At which biaxial strain in the (0001) plane does the strain normal to the plane of ReMo2S6 (P3m1) come to −2.01 %, within 0.20 %? Calculations with PBE+D3(BJ), run in VASP, are used to find out. The settings open to calculation are limited to -3, -1.5, +1.5 and +3 %.

The search begins at −1.5 %, which gives 1.36 %. At this stage the result is too high. It is known that a crystal that is stretched in a plane usually gets thinner across it, so the search moved to +3 %, which gave −2.12 %.

This lies within the tolerance, so the search ends here. By interpolation, a value of exactly −2.01 % corresponds to about +2.86 %.